The task is to find the thickness of a film with (001) faces at which the minimum direct gap of LiScO2 (P4_12_12) reaches 4.286 eV, to within 0.020 eV. Calculations with HSE06 in Quantum ESPRESSO 7.5 are used to answer it. Relaxed structures from r2SCAN served as the starting point for these calculations. For this study, calculations are possible at 4.9, 6.6, 8.2 and 9.9 Å and at no other setting.

The first run, at 8.2 Å, gives 4.581 eV. The value is above the target. With only one point the direction is unknown, so we tried 6.6 Å, which gives 4.511 eV. The step helped but did not go far enough. The next run, at 4.9 Å, gives 4.297 eV. This is within tolerance of the target, so the search ends after three runs.